### Finding the biaxial strain in the (001) plane that gives FeNi3 (Pmmn) the density we want

We run VASP with PBE on FeNi3 (Pmmn) and change the biaxial strain in the (001) plane until the density lands on 8.37 g/cm³, within 0.02 g/cm³. The runs are limited to 0, +1, +2 and +3 %, and nothing in between.

We begin with 0 %, which gives 8.68 g/cm³. Right now we are too high. Here the physics helps: stretching a crystal usually lowers its density. That points us to +2 %, which gives 8.48 g/cm³.

The linear estimate from the last two runs puts the target at about +3.1 %. So we go to +3 %, the nearest setting we have, which gives 8.37 g/cm³. That falls inside the tolerance around the target, and we are done after three runs.